Search over biaxial strain in the (001) plane for a chosen mean nearest-neighbour distance of ScOF (P2_1/c)

This search sought the biaxial strain in the (001) plane giving ScOF (P2_1/c) a mean nearest-neighbour distance of 2.0794 Å, within 0.0020 Å. All runs used PET-OMat-S+D3(BJ) with UPET. Runs were possible only at -1, 0, +1 and +2 %.

A first calculation at 0 % returned 2.0903 Å.

The value so far was too high. Since stretching a crystal usually moves its atoms apart, the next run used -1 %, which gave 2.0793 Å. This was within the tolerance, and the search for 2.0794 Å ended after two runs.